On the pressure needed for a given mean nearest-neighbour distance in Na6CdSn2 (C2/m)

Which pressure gives Na6CdSn2 (C2/m) a mean nearest-neighbour distance of 2.919 Å, within 0.007 Å, is determined here by calculations with PBEsol in VASP. Runs could be performed at 0, 2, 4 and 6 GPa and at no other settings.

The first run, at 0 GPa, gives 3.033 Å.

The value so far was too high. Since pressure usually brings the atoms closer together, the next run moved to 2 GPa, which gave 2.968 Å.

By a linear estimate from the last two runs, the target lies at about 3.5 GPa. At 4 GPa, the nearest setting available, the value is 2.923 Å.

The result falls within the tolerance, which concluded the search.